At which biaxial strain in the (001) plane does the minimum direct gap of YNiBi (half-Heusler) come to 0.972 eV, within 0.020 eV? We determine this with r2SCAN in VASP. Calculations are possible at -2, -1, 0, +1 and +2 % and at no intermediate or further settings.

The first run, at +1 %, gives 0.697 eV. The value is too low. With only one run we cannot tell the direction, so we try 0 % as well and obtain 0.870 eV. A straight line through the two latest results crosses the target near -0.6 %. We therefore calculate at -1 %, the nearest setting, and get 0.967 eV. With this value inside the tolerance, no further run is needed.

The following table summarises all of these runs in the sequence in which they are carried out.

```
strain (%),minimum direct gap (eV)
1,0.697
0,0.870
-1,0.967
```